Our question is which of 12 point defects in crystals that contain indium has a defect formation energy of 2.16 eV, allowing a tolerance of 0.40 eV. We calculate the defect formation energy with r2SCAN in VASP 6.6.1, one candidate after another. Before we start, it helps to look at what earlier calculations tell us. The following table gives the maximum shift of a host atom for each candidate.

```
candidate,crystal structure,defect,max. shift of a host atom (Å)
In4SbP3,P-43m,"Sb-on-P antisite, cell of 32 atoms",0.199
Y2InN3,P-3m1,"Y-on-In antisite, cell of 24 atoms",0.040
InAlN2,P3m1,"Al-on-In antisite, cell of 36 atoms",0.230
AlGaIn6N8,P3m1,"He interstitial, cell of 33 atoms",0.035
MgZrInC,P-6m2,"In-on-Mg antisite, cell of 32 atoms",0.065
ScInSi2O7,C2,"O vacancy (site 4 of 4), cell of 32 atoms",0.308
Al2In2BiP3,Pm,"Bi-on-In antisite (next to 1 Bi and 3 P), cell of 32 atoms",0.251
Al2Ga3InP6,Pmm2,"P vacancy (site 6 of 6), cell of 23 atoms",0.744
AlIn2SbP2,Imm2,"In-on-Al antisite, cell of 30 atoms",0.156
YScAlInN4,P2/m,"Y-on-Sc antisite, cell of 32 atoms",0.077
Al2GaInSe6,R3,"H interstitial, cell of 31 atoms",0.432
AlInO3,R3c,"O vacancy, cell of 39 atoms",0.408
```

To choose among the candidates, we rely on earlier results for point defects in crystals that contain indium. In those, a larger maximum shift of a host atom has mostly been accompanied by a higher defect formation energy. To get started, we calculate the In-on-Al antisite in AlIn2SbP2 and obtain 0.34 eV. This is too low, so we next try a crystal with a larger maximum shift of a host atom: the O vacancy in ScInSi2O7, whose maximum shift of a host atom is 0.308 Å. It gives 5.80 eV. A linear estimate from the last two results gives a maximum shift of a host atom of about 0.207 Å. The closest remaining candidate is the Sb-on-P antisite in In4SbP3, at 0.199 Å. The result is 0.34 eV. Estimate by straight line: maximum shift of a host atom ≈ 0.235 Å. Next the Al-on-In antisite in InAlN2 (0.230 Å): -3.43 eV. With the Al-on-In antisite in InAlN2, the value went the wrong way, so the maximum shift of a host atom cannot be the only thing that counts. The search goes on. Since the result is too low, the next candidate should have a larger maximum shift of a host atom. The Bi-on-In antisite in Al2In2BiP3, at 0.251 Å, gives 1.94 eV. This crystal therefore meets the target of 2.16 eV within the tolerance, and the search stops after five runs.